At which biaxial strain in the (10-10) plane does the density of Cd3SeS2 (P-3m1) reach 6.377 g/cm³, within 0.005 g/cm³? I answer this question with PBEsol calculations in the unnamed plane-wave code. I can only run the calculation at the following settings: 0, +0.5, +1 and +1.5 %.

The first run, at +0.5 %, gives 6.447 g/cm³. My result is too high at this point. Since stretching a crystal usually lowers its density, the next setting should be +1 %. It gives 6.413 g/cm³.

A straight line through the last two runs reaches the target at about +1.53 %. The nearest setting available is +1.5 %, which gives 6.378 g/cm³. That is close enough to the target of 6.377 g/cm³, and I stop after three runs.